## Search over isotropic strain for a target pressure in Mo (bcc)

Calculations with LDA in the unnamed code were run to find the isotropic strain that brought the pressure of Mo (bcc) to −11.5 GPa within 1.0 GPa. The available runs covered -3, -2.5, -2, -1.5, -1, -0.5, +0.5, +1, +1.5, +2, +2.5 and +3 %, and nothing in between or beyond.

At +2 %, the initial run yielded −15.3 GPa.
The last result was too low. The next setting, −1.5 %, was chosen on the side indicated by the fact that compressing the lattice raises the pressure. It gave 14.5 GPa.
A straight-line estimate through the last two results gave roughly +1.55 %. Rounded to the nearest available setting, +1.5 %, this yielded −11.9 GPa.
This satisfied the target value, −11.5 GPa, within the tolerance. The search was stopped after three runs.